The task is to find the share of Si replaced by Ge that brings the lattice parameter c of Si (I4/mmm) to 4.051 Å, within 0.009 Å. Each run is a calculation with Tersoff in LAMMPS. The choice of setting is limited. A run can be made at 0, 37.5, 62.5, 87.5 and 100 % only.

The search starts at 100 %, which gives 4.071 Å. The value from the first run is too high. That run used the outermost setting, so nothing lies further in that direction. We therefore turn to 87.5 %, and obtain 4.048 Å. This is within the tolerance. No further run is needed.